Which of 12 crystals of four elements has a mean nearest-neighbour distance of 2.0283 Å, within a tolerance of 0.0200 Å? To answer this, the mean nearest-neighbour distance is computed for each candidate in turn with PBE in the unnamed plane-wave code. The candidates and their known values of the mean atomic mass are presented in the following table.

| candidate | structure | mean atomic mass (u) |
|---|---|---|
| AlGa2PN2 | P3m1 | 37.57 |
| Al2GaAs2P | Cm | 50.75 |
| Ba4Cu2S3O3 | Cm | 68.38 |
| Gd4Lu3ScO12 | P-1 | 69.54 |
| Cs2HgPdCl6 | I4/mmm | 78.55 |
| BaSrPb2O6 | P4/mmm | 73.53 |
| FeRuBi2O6 | R3 | 67.09 |
| CdPb4Te2Se3 | Cm | 143.33 |
| Ba2ZrSnO6 | Fm-3m | 58.06 |
| ScAlIn2N4 | P2/m | 44.70 |
| PtIr3Si3Ge | Pm | 116.08 |
| KHf2TiO6 | C2/m | 53.99 |

Among crystals of four elements, previous calculations indicate that a higher mean atomic mass generally accompanies a larger mean nearest-neighbour distance. The search is directed accordingly.

1. The first candidate is Ba4Cu2S3O3, and its mean nearest-neighbour distance comes out at 2.3423 Å.
2. The value lies above the target. The next candidate is therefore AlGa2PN2, with a lower mean atomic mass of 37.57 u, and its calculation yields 2.0233 Å.

The result matches the target of 2.0283 Å, so this crystal is the one sought, found after two runs.